Goal: among 9 crystals of three elements, find one with a volume per atom of 29.2 Å³ within 0.5 Å³. Each candidate is calculated in turn with PBEsol0 using VASP. The table below lists the mean atomic mass of each candidate, which is already known.

```
candidate	structure	mean atomic mass (u)
B4As3N	P-43m	35.25
Mg2CdO3	I4/mmm	34.84
MgCdS2	P-4m2	50.21
Mg2ZnO3	I4/mmm	27.00
Ga3InAs4	P-43m	77.96
Ga3InSb4	P-43m	101.38
CaPbF4	P4/mmm	53.88
Ga3InP4	P-43m	55.99
MgSiAs2	I-42d	50.56
```

The choice is guided by earlier results for crystals of three elements: where the mean atomic mass is higher, the volume per atom is mostly larger too.

With Ga3InP4 as the starting point, the result is 21.0 Å³. Too low. Turning to a higher mean atomic mass, the next candidate is Ga3InAs4 (77.96 u), which gives 23.4 Å³. With the value too low, Ga3InSb4 is tried next for its higher mean atomic mass of 101.38 u. Result: 29.3 Å³. This crystal is the one sought, matching 29.2 Å³. The search ends after three runs.